Setting the strain along [110] under uniaxial stress to match a wanted volume per atom for Ba2ScNbO6 (P4/mmm)

We want to find the strain along [110] under uniaxial stress at which Ba2ScNbO6 (P4/mmm) has a volume per atom of 14.75 Å³, give or take 0.01 Å³. The runs use PET-OMat-S in UPET 0.3.1. The settings available for a run are 0, +1, +2 and +3 %, and nothing in between.

Our first setting is 0 %, which gives 14.52 Å³.

The result so far is too low. Since stretching a crystal usually gives it more volume, the next run moves to +2 %, which gives 14.67 Å³.

Going by a straight line through the two latest results, the target should be at roughly +3.1 %. So we take +3 %, the nearest available, and obtain 14.75 Å³.

That is close enough to 14.75 Å³, and the search ends after three runs.